Which of 11 crystals that contain caesium has a longitudinal speed of sound of 3.886 km/s within 0.060 km/s? The longitudinal speed of sound is calculated with PET-OMAD-S in UPET, one candidate at a time. For all candidates, the mean atomic mass is known beforehand and listed below.

```
candidate          structure  mean atomic mass (u)
Cs2BrCl              Heusler                 95.29
CsMgBi                P4/nmm                122.06
CsHgIBr2              P4/mmm                124.04
Cs2GeCS                P-6m2                 76.50
CsScSe2                 R-3m                 83.95
Cs4SnTe3S                R3m                118.36
CsPbBr3     cubic perovskite                115.96
CsRb2I3                P-3m1                114.09
CsRbCd8As6              P2/m                 97.95
CsK3F4                 Pm-3m                 40.77
Cs4ClF3                Pm-3m                 78.01
```

Since earlier results for crystals that contain caesium show that a higher mean atomic mass mostly goes with a lower longitudinal speed of sound, the choice follows this trend. First, CsPbBr3 is calculated, giving 2.510 km/s. The value falls short of the target, so Cs4ClF3, with a lower mean atomic mass of 78.01 u, comes next and gives 2.899 km/s. Since the result is too low, we turn to a lower mean atomic mass and take CsK3F4 (40.77 u). It gives 3.837 km/s. This result is within tolerance of the target, so this is the crystal sought.